Using LDA in SIESTA, we calculate the maximum zone-centre phonon frequency without LO shift of one candidate at a time, looking among 15 crystals of space group P4/mmm for one that gives 232.1 cm⁻¹ within 20.0 cm⁻¹.

For every candidate, the mean atomic mass is already known. The table lists it.

```
candidate  mean atomic mass (u)
TaNbGe2                   104.8
Sr2TiNbO6                  41.2
Li3Sb                      35.6
NiCu2Ag                    73.4
ZnGa                       67.6
InAuPd2                   131.2
VPd                        78.7
CuPbS2                     83.7
ReMoO6                     47.3
CuW                       123.7
NiPd2Sn                    97.6
InBi2BrO4                  84.6
Ba2TiPbO6                  62.6
TiTaAl5Co                  52.8
Ca2MgPN                    29.9
```

A useful pattern from earlier results: among crystals of space group P4/mmm, a higher mean atomic mass mostly comes with a lower maximum zone-centre phonon frequency without LO shift. We will use this as a guide.

First up is CuPbS2, for which we obtain 321.5 cm⁻¹.

The result is above the target. Following the rule of thumb, we move to a higher mean atomic mass and choose NiPd2Sn (97.6 u), which gives 233.1 cm⁻¹.

We are now close enough to the target of 232.1 cm⁻¹, and this crystal is the one we wanted.